**Minimum direct gap of SrClF (P4/nmm) as a function of biaxial strain in the (001) plane**

The question is what biaxial strain in the (001) plane brings the minimum direct gap of SrClF (P4/nmm) to 5.777 eV, give or take 0.010 eV. It is settled by PBEsol calculations in Quantum ESPRESSO 7.5. No setting other than -2.4, -1.2, 0, +1.2 and +2.4 % can be run.

First run at 0 %: the result is 5.727 eV.

This falls short, but a single run gives no direction. A second run, at −1.2 %, gives 5.681 eV.

Drawing a straight line through the last two results puts the target near +1.3 %. At +1.2 %, the nearest available, the value is 5.776 eV.

This is close enough, and the search ends.